Search over 10 crystals that contain tin for a maximum zone-centre phonon frequency without LO shift of 335.31 cm⁻¹ within 20.00 cm⁻¹. Method: SevenNet-0 in SevenNet, one candidate per run.

The table lists the bulk modulus of every candidate, as known from earlier calculations.

\begin{tabular}{lrr}
\hline
candidate & structure & bulk modulus (GPa) \\
\hline
Ti5SnP6 & C2/m & 100 \\
HfSiSn2O8 & P2 & 198 \\
ScTi6Sn6 & P6/mmm & 85 \\
InAuSn & P4/nmm & 48 \\
Ge9Sn & R3m & 42 \\
Cu3AuSn4 & P2/m & 81 \\
SiGe2SnO8 & Immm & 197 \\
Si3Ge2SnC2 & Pm & 97 \\
BaHf2SnO6 & P4/mmm & 169 \\
ZrGe2SnO8 & P2/m & 196 \\
\hline
\end{tabular}

Guide: for crystals that contain tin, earlier results show a higher maximum zone-centre phonon frequency without LO shift mostly where the bulk modulus is higher.

For BaHf2SnO6, tried first, the maximum zone-centre phonon frequency without LO shift comes out at 738.85 cm⁻¹. Above the target, so a lower bulk modulus is needed: Cu3AuSn4, at 81 GPa, gives 206.86 cm⁻¹. By a straight line through the last two results, the target lies at a bulk modulus of about 102 GPa, so Ti5SnP6 (100 GPa) is next: 323.92 cm⁻¹. This matches 335.31 cm⁻¹ within the tolerance, so this crystal is the one looked for.